Target: a volume per atom of 12.292 Å³ for Ga3InN4 (P3m1), tolerance 0.010 Å³. Variable: biaxial strain in the (0001) plane. Calculations: PET-OMAD-S in UPET. The accessible settings are limited to -0.5, 0, +0.5 and +1 %.

A first calculation at 0 % returns 12.386 Å³.
Status: too high. Because stretching a crystal usually gives it more volume, the search moves to -0.5 %, which yields 12.293 Å³.
This satisfies the tolerance, so no further runs are needed. Total: two runs.